Strain along [110] under uniaxial stress required for a given density of PbS (rock salt)

The aim is to find the strain along [110] under uniaxial stress at which PbS (rock salt) has a density of 7.688 g/cm³, within 0.004 g/cm³. The density is calculated with PET-OMAD-S in UPET. The settings at which a run can be performed are 0, +1.5, +3 and +4.5 %, and no intermediate values are available.

The search starts at 0 %, which gives 7.718 g/cm³. The current value is too high. Since stretching a crystal usually lowers its density, the next run moves to +3 %, which gives 7.662 g/cm³. A straight line through the two latest results gives about +1.6 %. The nearest setting that can be used is +1.5 %. It gives 7.689 g/cm³. That lies within the tolerance, so no further run is needed. Total: three runs.

The table that follows summarizes every run, in the order in which it was made.

```
strain (%)  density (g/cm³)
0                     7.718
3                     7.662
1.5                   7.689
```